The target is an electron mean free path at 300 K of 9.19 nm for Os (hcp), within 0.08 nm. To find the biaxial strain in the (0001) plane that gives it, runs with PBEsol in the unnamed code were made. Only the following settings are available for the runs: -1.6, -0.8, 0, +0.8 and +1.6 %.

The search begins at 0 %, which gives 8.69 nm.

Since the value is too low and the direction is not yet known, a second run follows at +1.6 %, giving 7.91 nm.

A straight line through the last two runs reaches the target at about -1.03 %. The nearest available setting is -0.8 %, which gives 9.16 nm.

That is close enough to 9.19 nm, so the search stops after three runs.